The aim here is to find the biaxial strain in the (10-10) plane at which Mg2TiSiO6 (R3) attains an effective electron mass of 2.199 mₑ, to within 0.006 mₑ. The effective electron mass is computed with PBE in VASP 6.6.1. No settings other than -1.6, -0.8, 0, +0.8 and +1.6 % were considered in the runs.

Starting at 0 %, the result is 2.127 mₑ. The value lies below the target. Since one run alone cannot show the direction, we try +1.6 % next and obtain 2.071 mₑ. A linear estimate from the last two results places the target near -2.06 %. We therefore run at -1.6 %, the closest available setting, and obtain 2.199 mₑ. This meets the target of 2.199 mₑ within the tolerance, which concludes the search after three runs.